In this exercise, the maximum gap near the Fermi level of 10 iodine-doped crystals that contain sulfur is calculated one at a time with r2SCAN in VASP until one comes within 0.1 eV of 2.0 eV. The table below lists the distance to the site's neighbours of every candidate, taken from earlier calculations.

```
candidate    crystal structure                     defect  mean distance to neighbours (Å)
MgZn5Te3S3                P3m1  I-doped, cell of 36 atoms                             2.89
Cd2HgTe2S                 P3m1  I-doped, cell of 24 atoms                             3.11
Mg2SeS                   P-4m2  I-doped, cell of 32 atoms                             2.95
Zn2SeS                   P-4m2  I-doped, cell of 32 atoms                             2.81
ZnCd3Se2S2                P3m1  I-doped, cell of 32 atoms                             2.98
ZnCdSeS                   P3m1  I-doped, cell of 36 atoms                             2.95
CdHgS2                     R3m  I-doped, cell of 28 atoms                             3.06
Cd3TeS2                 Cmc2_1  I-doped, cell of 36 atoms                             3.08
Zn2Cd4Se3S3               P3m1  I-doped, cell of 36 atoms                             3.02
In2S3                     R-3c  I-doped, cell of 30 atoms                             3.15
```

For iodine-doped crystals that contain sulfur, the distance to the site's neighbours and the maximum gap near the Fermi level mostly move in opposite directions in earlier results, with a larger distance to the site's neighbours going with a smaller maximum gap near the Fermi level. The choice below follows this.

The first candidate is I-doped ZnCdSeS, with a maximum gap near the Fermi level of 1.1 eV. Since the result is too low, we pick a crystal with a smaller distance to the site's neighbours, namely I-doped Zn2SeS (2.81 Å), and get 2.1 eV. The result for I-doped Zn2SeS is 2.1 eV, which meets the target. That makes two runs in all.